ZnO (wurtzite): finding the biaxial strain in the (10-10) plane that gives a chosen volume per atom

We seek the biaxial strain in the (10-10) plane at which the volume per atom of ZnO (wurtzite) comes to 11.727 Å³, within 0.020 Å³. Each run is a calculation with HSE06 in the unnamed code. The available runs are limited to -3, -2, -1 and 0 %.

Starting at -3 %, we obtain 11.602 Å³.

The current value is too low. Since stretching a crystal usually gives it more volume, the setting should move accordingly. The next run uses -2 %. Its value is 11.716 Å³. With this result the target is met within the tolerance. In total the search took two runs.